**Finding the pressure that gives Si3SnO8 (Fmm2) the mean nearest-neighbour distance we want**

The question was at which pressure the mean nearest-neighbour distance of Si3SnO8 (Fmm2) reaches 1.6274 Å, within 0.0008 Å. I answered it with WC calculations in SIESTA. The setup allows runs at 0, 1, 2, 3 and 4 GPa, but not at any other setting.

The first run, at 0 GPa, gave 1.6429 Å. With the current value too high, and given that pressure usually brings the atoms closer together, the sensible next step was 1 GPa. It produced 1.6387 Å. Going by a straight line through the last two points, about 3.7 GPa should hit the target. The nearest setting, 4 GPa, gave 1.6271 Å. With that, the target of 1.6274 Å is met within the tolerance, and the search is done.